### Biaxial strain in the (001) plane as a handle on the density of Sc3In2N5 (I4/mmm)

The question here is which biaxial strain in the (001) plane brings the density of Sc3In2N5 (I4/mmm) to 6.316 g/cm³, with a tolerance of 0.010 g/cm³. The runs were done with PBEsol in Quantum ESPRESSO. Keep in mind that runs can be done only at -3, -2, -1 and 0 %.

Our first run is at 0 %. It yields 6.165 g/cm³. So far the result is too low, and stretching a crystal usually lowers its density. That points to -1 % as the next setting. It gives 6.242 g/cm³. From the last two runs, a linear estimate places the target at about -2.0 %. At -2 %, the nearest available setting, we obtain 6.319 g/cm³. The result lies within the tolerance, and the search is done after three runs.